### A target band gap among crystals that contain silicon

Calculations with HSE03 in VASP are run on 10 crystals that contain silicon in turn. The aim is a band gap of 3.996 eV. The tolerance is 0.200 eV. The calculations start from structures that had already been relaxed with PBEsol. The table below gives the known mean atomic mass of each candidate.

```
candidate,mean atomic mass (u)
Si7Ge5 (Pmm2),47
Sr2CaGa3Si3H3 (R3),43
Si4GeSnN8 (Pm),30
ZrTiSi2N4O2 (P1),28
ZnSiO3 (Pnma),28
ZrNb2Si3O12 (P1),31
Co3IrSi4 (R3),60
TiSiO4 (F-43m),23
Hf3Si2GeN8 (Pm),55
SiGe (P-6m2),50
```

Earlier results cover crystals that contain silicon. They show that a higher mean atomic mass mostly comes with a smaller band gap. The workflow uses this to pick candidates.

The search starts with Sr2CaGa3Si3H3. The result is 0.644 eV. The target is higher than this result. The next choice is TiSiO4, whose mean atomic mass is lower, at 23 u. It gives 5.512 eV. This result is too high. The next candidate therefore has a higher mean atomic mass. It is ZrNb2Si3O12, with a mean atomic mass of 31 u. Its result is 1.655 eV. The value is too low. ZrTiSi2N4O2 is calculated next, because its mean atomic mass of 28 u is lower. The result is 3.850 eV. The target of 3.996 eV is met by ZrTiSi2N4O2, with 3.850 eV.